Which of 8 crystals that contain molybdenum has a formation energy of −0.1748 eV/atom, within 0.0200 eV/atom? We answer this by calculating candidates one by one with PET-OMat-S in UPET. The table below lists the mean nearest-neighbour distance of each candidate, taken from earlier calculations.

```
candidate          mean nearest-neighbour distance (Å)
TaNbNiMo3 (Cmm2)                                 2.637
Ta3CrMo2N6 (P3m1)                                2.173
Al10WMo (P321)                                   2.757
TaWMo2N4 (Amm2)                                  2.193
Ni2IrMoSi4 (Pm)                                  2.399
WMoSi2Ge2 (Amm2)                                 2.650
TaWMo2Si8 (Cmm2)                                 2.627
Ru3Mo (P6_3/mmc)                                 2.686
```

The choice is guided by a trend seen in earlier results for crystals that contain molybdenum: a larger mean nearest-neighbour distance mostly comes with a higher formation energy.

The first candidate is TaWMo2N4, and its formation energy comes out as −0.5788 eV/atom. That falls short, so a crystal with a larger mean nearest-neighbour distance is next. For TaWMo2Si8, with a mean nearest-neighbour distance of 2.627 Å, we find −0.4181 eV/atom. The value lies below the target, so the next candidate should have a larger mean nearest-neighbour distance. We choose Al10WMo (2.757 Å) and obtain −0.1930 eV/atom. This is the crystal that was sought, so the search ends here.